**Searching crystals of space group I4/mmm that contain iodine for a target elastic constant C12**

Which of 8 crystals of space group I4/mmm that contain iodine has an elastic constant C12 of 14.4 GPa, within 0.7 GPa? We compute the elastic constant C12 one candidate at a time with PET-MAD-S 1.6 in UPET 0.3.1. The formation energy of each candidate is known from earlier calculations and listed below.

| candidate | formation energy (eV/atom) |
|---|---|
| Rb2CdI2Cl2 | -1.705 |
| RbI3 | -0.880 |
| Rb2CdI4 | -1.412 |
| Pb4CI4 | -0.042 |
| Li3AuI4 | -1.103 |
| K2MgI4 | -1.596 |
| Li4AgI5 | -1.284 |
| K2Na3I5 | -1.680 |

For crystals of space group I4/mmm that contain iodine, earlier results mostly pair a higher formation energy with a higher elastic constant C12, and this guides the search.

First up is K2MgI4: 5.3 GPa.

Since the value is too low, we pick Li3AuI4 with its higher formation energy (-1.103 eV/atom) and obtain 23.5 GPa.

A straight line through the last two results puts the target at a formation energy of about -1.349 eV/atom. Closest among those left is Rb2CdI4 (-1.412 eV/atom), which gives 1.4 GPa.

By a straight line through the last two results, the target lies at a formation energy of about -1.230 eV/atom. The closest remaining crystal, Li4AgI5 (-1.284 eV/atom), gives 13.9 GPa.

This lies close enough to the target of 14.4 GPa, which makes this crystal the answer.